**Mg3Zn2O5 (C2/m): finding the strain along [001] under uniaxial stress that gives the wanted minimum direct gap**

This entry records a search over strain along [001] under uniaxial stress for Mg3Zn2O5 (C2/m). The target is a minimum direct gap of 2.67 eV, within 0.01 eV, and each run is a PBEsol calculation in VASP. The available runs cover -3, -1.5, 0, +1.5 and +3 % and nothing in between.

Starting at 0 %, I obtain 2.83 eV. The value is too high. With a single run I cannot tell the direction, so I make a second run at -3 %, which gives 2.94 eV. A straight line through the last two runs reaches the target at about +4.4 %. The nearest setting available is +3 %, which gives 2.67 eV. That is within the tolerance, so I ended the search here after three runs.